In this exercise, the pressure is varied until the mean nearest-neighbour distance of InAlN2 (R3m) equals 1.9550 Å within 0.0010 Å. The values are calculated with WC using SIESTA 5.4.2. Calculations are available only at the following settings: 0, 1.5, 3 and 6 GPa.

A first calculation at 0 GPa gives a value of 1.9614 Å.

We know from physics that pressure usually brings the atoms closer together. With the present value too high, the appropriate next setting is 1.5 GPa, and the calculation there gives 1.9555 Å.

The result is within the tolerance, so the target of 1.9550 Å is met and no further runs are needed.